# Searching crystals of space group P-6m2 for a given maximum zone-centre phonon frequency without LO shift

Target: a maximum zone-centre phonon frequency without LO shift of 257.9 cm⁻¹, within 20.0 cm⁻¹. Candidates: 11 crystals of space group P-6m2. Each is calculated in turn with SevenNet-0 in SevenNet.

For every candidate the mean atomic mass is known in advance:

```
candidate,mean atomic mass (u)
VMnZnAl9,35
AlGaSbN,58
Al2CuAg,56
Nb2CO,53
Rh6GePb,112
RbZnCO3F,33
BeGa2P2S,40
Ti2TaSiC2,55
Ni2BrN,53
Co3Ni5Ru2,67
TaVN2,65
```

Among crystals of space group P-6m2, a higher mean atomic mass has mostly gone with a lower maximum zone-centre phonon frequency without LO shift in earlier results. The choice follows this trend.

Starting with RbZnCO3F gives 1445.3 cm⁻¹. Above the target. Co3Ni5Ru2 has a higher mean atomic mass, 67 u, and gives 310.2 cm⁻¹. Since the value is too high, Rh6GePb is tried next for its higher mean atomic mass of 112 u. It gives 203.1 cm⁻¹. The search ends here without a match. Going by the results so far and the search rule, the wanted crystal should have a mean atomic mass between 67 u and 112 u. None of the untried candidates falls in that range. The closest result was that of Co3Ni5Ru2, at 310.2 cm⁻¹.